### Finding the right substitution energy among aluminium-doped crystals

This section looks for a crystal among 8 aluminium-doped crystals whose substitution energy is 1.023 eV, give or take 0.090 eV. Candidates are calculated one by one with PBEsol in GPAW.

Earlier calculations give the change in volume per atom of each candidate, as listed below.

```
candidate  crystal structure                                                             defect  change in volume (%)
LiGaTe2                I-42d                                         Al-doped, cell of 40 atoms                 0.049
Rh2Bi           antifluorite                                         Al-doped, cell of 24 atoms                -2.465
Ga2Pt           antifluorite                                         Al-doped, cell of 24 atoms                -0.115
Co4Si3Ge                  R3                                         Al-doped, cell of 32 atoms                 2.179
ZrNiSn                 I-4m2  Al-doped, −1% biaxial strain in the (001) plane, cell of 24 atoms                -0.238
V3Ge                   Pm-3n                                         Al-doped, cell of 32 atoms                 0.380
Si4Ge5Sn                 R3m                                         Al-doped, cell of 30 atoms                 0.593
SiC                     P3m1                                         Al-doped, cell of 40 atoms                 0.804
```

The choice is guided by earlier results for aluminium-doped crystals: those whose change in volume per atom is larger mostly have a substitution energy that is higher. First up is Al-doped LiGaTe2, which gives -0.301 eV. The value falls short, so we move to Al-doped Co4Si3Ge, with a larger change in volume per atom of 2.179 %, and obtain 2.238 eV. A linear estimate from the last two results points to a change in volume per atom near 1.160 %. The nearest remaining candidate is Al-doped SiC, at 0.804 %, which yields 1.746 eV. With the result above the target, we try Al-doped V3Ge, whose change in volume per atom of 0.380 % is smaller. Its result is 1.052 eV. This is the crystal we were looking for, so the search stops here.